Which share of Ta replaced by V brings the lattice parameter b of Ta2O5 (Pmmn) to 12.69 Å? We accept anything within 0.02 Å. To find out, we run PBEsol in the unnamed code. The catch is that runs exist for 0, 6.25, 12.5 and 25 % and for nothing in between.

The search begins at 6.25 %, which gives 12.92 Å. Too high. With only one point, the direction is unclear. A second run at 25 % gives 12.69 Å. This is close enough to 12.69 Å. We are done, after two runs.